The goal here is to find the pressure at which PbAs2S4 (Pnma) has a minimum direct gap of 0.70 eV, within 0.01 eV. We answer this with PBE, using SIESTA 5.4.2. Calculations are available at 0, 2, 4 and 8 GPa and at no other settings.

The first run, at 0 GPa, gives 0.88 eV. The first run was made at an extreme setting, and the result was above the target. This leaves settings on one side only. We therefore try 4 GPa next and obtain 0.77 eV.

From the last two runs, a linear estimate gives about 6.5 GPa. The run at 8 GPa, the nearest setting available, yields 0.70 eV. This is within the tolerance. The search ends at 8 GPa, with a value of 0.70 eV.